We search for the pressure that brings the lattice parameter c of MgGa2SiO6 (P-6m2) to 11.7652 Å, allowing 0.0100 Å, using PBE in SIESTA. The available runs cover 0, 1.5, 3 and 4.5 GPa and no other settings.

We start at 1.5 GPa and obtain 11.6756 Å. So far the result is too low. It is known that pressure usually shortens the lattice parameters. This points to 0 GPa as the next setting, which yields 11.7634 Å. Two runs were needed. The final run at 0 GPa gives 11.7634 Å, which meets the target.